Identification of a crystal with a specified effective electron mass among crystals of space group P1

The aim is to identify, among 12 crystals of space group P1, one with an effective electron mass of 0.207 mₑ within 0.020 mₑ. The candidates are calculated one after the other with PBEsol in VASP.

The band gap of each candidate is known from earlier calculations and is listed in the table below.

```
candidate	band gap (eV)
Cd4SiGe3As4P4	0.5
YSc2GaN4	0.6
Mg7Zn2CdSe4S6	2.1
AlGaIn2Te6	0.6
AlGa7In4As6P6	0.3
HfSi2Ge2Sn3O16	3.0
AlGaIn4P6	1.0
Zn10Te3SeS6	1.5
Zn4PC4N7	2.6
AlGa7C2O8	2.9
ZnGa2CdCu2S6	0.5
AlGa3In4As4P4	0.5
```

The choice is guided by a trend seen in earlier results for crystals of space group P1: among them, a larger band gap mostly goes with a larger effective electron mass. The search begins with HfSi2Ge2Sn3O16, and its effective electron mass is found to be 0.581 mₑ. This result is too high, so a crystal with a smaller band gap is taken next: Mg7Zn2CdSe4S6, with a band gap of 2.1 eV. It gives 0.198 mₑ. This crystal is therefore the one that was sought, and the search ends.